The goal is a mean nearest-neighbour distance of 2.68 Å, within 0.04 Å. The candidates are 14 crystals of three elements. We calculate them one after the other with rVV10, using Quantum ESPRESSO 7.5.

The mean atomic mass of each candidate is already known. It is listed below.

```
candidate,mean atomic mass (u)
PbBi2Te4 (R-3m),162.22
MgHfAs2 (I-42d),88.16
ZnWO4 (P2/c),52.20
B2SbN (P-3m1),39.35
AlInP2 (P-4m2),50.94
TaWSe4 (P-3m1),113.45
Pt2SeS3 (P3m1),94.22
Li2CdSi (Heusler),38.59
Ge2SeS3 (P3m1),53.40
GeSnO4 (Cmmm),42.56
SiGeP2 (P3m1),40.67
Pb4S3O (Pm),117.62
AlAsO4 (I-4),27.65
Ca3H2I4 (I4/mmm),69.98
```

We use a trend from earlier results. In crystals of three elements, a higher mean atomic mass usually comes with a larger mean nearest-neighbour distance.

Candidate 1 is Ge2SeS3. We get a mean nearest-neighbour distance of 2.48 Å. The result is too low. Next comes a crystal with a higher mean atomic mass. We take Ca3H2I4 (69.98 u) and get 2.64 Å. The search ends here, after two runs. This is the crystal we looked for.